Screening of crystals with the wurtzite structure by shear modulus

Among 9 crystals with the wurtzite structure, the one with a shear modulus of 12.0 GPa, within 1.0 GPa, is sought. The shear modulus is calculated with RPBE in SIESTA for one candidate at a time. For each candidate, the mean nearest-neighbour distance obtained in earlier calculations is shown below.

| candidate | mean nearest-neighbour distance (Å) |
|---|---|
| CdTe | 2.893 |
| GaAs | 2.530 |
| AlSb | 2.716 |
| HgTe | 2.879 |
| ZnTe | 2.707 |
| HfN | 2.137 |
| GaN | 1.990 |
| GaP | 2.416 |
| MgTe | 2.855 |

For crystals with the wurtzite structure, it is known from earlier results that a larger mean nearest-neighbour distance is mostly accompanied by a lower shear modulus. This trend is used to select the next candidate.

The search starts with GaAs, which gives 38.7 GPa. The last result exceeds the target. A candidate with a larger mean nearest-neighbour distance is therefore calculated: MgTe (2.855 Å), which yields 11.9 GPa. With this result inside the tolerance, the crystal is identified as the one sought, after two runs.